Which of 8 crystals that contain nitrogen has a c-axis Drude plasma energy of 7.21 eV, within 0.10 eV? We calculate the c-axis Drude plasma energy for one candidate at a time with PBEsol in the unnamed code.

The volume per atom of every candidate is already known from earlier calculations. The table below collects these values.

\begin{tabular}{lrr}
\hline
candidate & structure & volume per atom (Å³) \\
\hline
TiVN & P4/nmm & 10.8 \\
Hf3CN2 & P-3m1 & 11.7 \\
TiN & R3m & 9.4 \\
TiN & NiAs type & 9.6 \\
TiN & P6\_3/mmc & 10.9 \\
Ti2N & rutile & 12.0 \\
Zr3CN2 & P-3m1 & 12.1 \\
Sc2HfN3 & P-3m1 & 11.2 \\
\hline
\end{tabular}

The choice is guided by earlier results for crystals that contain nitrogen: those whose volume per atom is larger mostly have a c-axis Drude plasma energy that is higher. Our first calculation, for TiN (P6_3/mmc), yields 6.34 eV. With the result below the target, we try Sc2HfN3, whose volume per atom of 11.2 Å³ is larger. Its result is 4.59 eV. Against the rule of thumb, the result for Sc2HfN3 moved away from the target, so the volume per atom is clearly not all that counts. The search continues. Since the result is below the target, the next candidate should have a larger volume per atom. We pick Zr3CN2 (12.1 Å³), which gives 7.21 eV. This crystal fits the target of 7.21 eV, which ends the search.